Tuning the effective electron mass of Al4Sb3As (I-42m) by biaxial strain in the (001) plane

The aim is to find the biaxial strain in the (001) plane at which the effective electron mass of Al4Sb3As (I-42m) reaches 0.173 mₑ, within 0.003 mₑ. Calculations with PBEsol in VASP 6.6.1 answer this. Runs were possible only at the settings -2.4, 0, +1.2 and +2.4 %.

Run one is at 0 %, with a result of 0.180 mₑ. The result is above the target. With only one point, the direction is unknown. A run at −2.4 % gives 0.318 mₑ. The last step went the wrong way. The next run is at +1.2 %, on the other side. It gives 0.172 mₑ. This value meets the target of 0.173 mₑ within the tolerance. The search is complete.